### Search over pressure for a set lattice parameter a in AlAuO2 (R-3m)

This brief seeks the pressure that brings the lattice parameter a of AlAuO2 (R-3m) to 2.852 Å within 0.001 Å, using SevenNet-l3i5 in SevenNet 0.13.0. Runs can be performed only at 0, 1.5, 3 and 6 GPa.

A first run at 3 GPa yields 2.864 Å. 6 GPa is chosen next because the value is too high and pressure usually shortens the lattice parameters. It gives 2.852 Å. The result is close enough to the target, and no further runs are needed.